The density of MgZn2 (C2/c) depends on the biaxial strain in the (001) plane. The aim is a value of 5.334 g/cm³, within 0.004 g/cm³. The runs use PET-OMAD-S in UPET 0.3.1. Calculations are available only at 0, +0.5, +1 and +1.5 %.

Run 1 is at +1 % and gives 5.308 g/cm³. A result that is too low calls for a change of setting. The change is chosen because stretching a crystal usually lowers its density. 0 % is taken next. It yields 5.360 g/cm³. The last two runs define a straight line. It meets the target at about +0.50 %. The next run is at +0.5 %, the nearest available setting, and gives 5.334 g/cm³. This is within the tolerance. The search ends here.